Which pressure brings the lattice parameter a of SrCaZr2O6 (Imm2) to 5.5755 Å, within 0.0100 Å? The answer is sought with SevenNet-0+D3(BJ) in SevenNet 0.13.0. Calculations are available only at the following settings: 0, 5, 10, 15 and 20 GPa.

The search begins at 10 GPa, with a result of 5.6955 Å. The value so far is too high. Since pressure usually shortens the lattice parameters, the next run moves to 15 GPa, which gives 5.6359 Å. Drawing a straight line through the last two results puts the target near 20.1 GPa. At the nearest setting, 20 GPa, the result is 5.5768 Å. The result is close enough to the target of 5.5755 Å, and the search stops here.